### Selecting among crystals of space group P4/mmm that contain oxygen by minimum direct gap

Calculations with PBE0 in the unnamed plane-wave code are run on one candidate at a time to find which of 10 crystals of space group P4/mmm that contain oxygen has a minimum direct gap of 4.7 eV, within 0.1 eV. The calculations start from crystal structures that had previously been relaxed with PBE.

The table below gives the mean atomic mass of each candidate, which was already known before the search began.

| candidate | mean atomic mass (u) |
|---|---|
| Mg3ZnO4 | 25 |
| HfTi2Pb3O9 | 69 |
| Ca2TiSnO6 | 34 |
| Ca2TaAlO6 | 38 |
| Li2ZnSeO | 35 |
| Ba2NaLaTi4O12 | 41 |
| ZrTi2Pb3O9 | 64 |
| Ba2TiSnO6 | 54 |
| Sr2TiSnO6 | 44 |
| Ti2SnPb3O9 | 65 |

The choice of candidates followed a trend seen in earlier results for crystals of space group P4/mmm that contain oxygen, where a higher mean atomic mass mostly comes with a smaller minimum direct gap.

Calculating Ca2TaAlO6 first yields a minimum direct gap of 4.4 eV.

The value falls short, so Ca2TiSnO6 is calculated next, as its mean atomic mass of 34 u is lower. This gives 4.7 eV.

This crystal is therefore the one the search was looking for, found after two runs.